Biaxial strain in the (001) plane needed for a target volume per atom in Ba2TaBiO6 (C2/m)

At which biaxial strain in the (001) plane does the volume per atom of Ba2TaBiO6 (C2/m) reach 15.76 Å³, within 0.02 Å³? Calculations with PBEsol in VASP 6.6.1 answer this. The data set covers -1, -0.5, 0, +0.5 and +1 % and no other settings.

Run 1 is at 0 %. The result is 15.67 Å³.

The current value is too low. The next setting is +1 %, because stretching a crystal usually gives it more volume. The result is 15.83 Å³.

A straight line through the last two runs reaches the target at about +0.56 %. The nearest available setting is +0.5 %. It gives 15.75 Å³.

This is close enough to 15.76 Å³. The search is complete.